For SiC (P6_3mc), the biaxial strain in the (0001) plane is varied until the band gap is 2.04 eV within 0.01 eV. All runs use PBEsol+D3(BJ) in SIESTA 5.4.2. Runs are possible only at the following settings: -2.4, -1.6, -0.8 and 0 %.

At 0 % the result is 2.10 eV. Because the first run, at the end of the range, already came out too high, the search moves to the remaining side and continues with -1.6 %: 1.96 eV. The last two runs, joined by a straight line, put the target at about -0.69 %. The run at -0.8 %, nearest available, gives 2.04 eV. The result is within the tolerance, and the search stops.